## Thickness of a film with (001) faces as a control on the electron affinity of GeTe (P4/nmm)

For GeTe (P4/nmm), we search for the thickness of a film with (001) faces that yields an electron affinity of 4.143 eV within 0.006 eV, running PBEsol calculations in GPAW 26.7.0. Only the settings 4.4, 8.8, 13.3 and 17.7 Å enter the calculations, so the answer must come from among them.

The first run, at 4.4 Å, gives 4.028 eV. Because the opening run already sits at the end of the range and falls short of the target, the search can only continue in one direction. The next run uses 13.3 Å and yields 4.146 eV. This is within the tolerance of the target value, so the search ends.